This search goes through 15 crystals of space group P3m1 that contain nitrogen to find one with a maximum zone-centre phonon frequency without LO shift of 671.9 cm⁻¹, within 10.0 cm⁻¹. The maximum zone-centre phonon frequency without LO shift is calculated with SevenNet-0 in SevenNet, one candidate at a time. Since the mean nearest-neighbour distance of each candidate was calculated earlier, we can list it right away:

| candidate | mean nearest-neighbour distance (Å) |
|---|---|
| HfTa2CN2 | 2.202 |
| YZr3HfAlN2 | 2.464 |
| ScAl2GaN4 | 1.939 |
| YScInN3 | 2.327 |
| HfZnN2 | 2.049 |
| Al2Ga3InN6 | 1.951 |
| ZnIn6GeN8 | 2.039 |
| VW7N8 | 2.131 |
| AlB3As2N2 | 1.827 |
| NbVCN | 2.139 |
| MgHfN2 | 2.077 |
| HfCuN2 | 2.019 |
| AlIn2AsN2 | 2.144 |
| ZrHfVN3 | 2.181 |
| Y3Al2InN6 | 2.078 |

Among crystals of space group P3m1 that contain nitrogen, those with a larger mean nearest-neighbour distance have mostly shown a lower maximum zone-centre phonon frequency without LO shift in earlier results. That rule guides the choice here.

We begin with YScInN3. Its calculated maximum zone-centre phonon frequency without LO shift is 516.8 cm⁻¹.

This is too low, so a crystal with a smaller mean nearest-neighbour distance is taken next: AlIn2AsN2, with 2.144 Å. It gives 673.2 cm⁻¹.

That value is close enough to the target of 671.9 cm⁻¹, and this crystal is the one the search was after. It took two runs.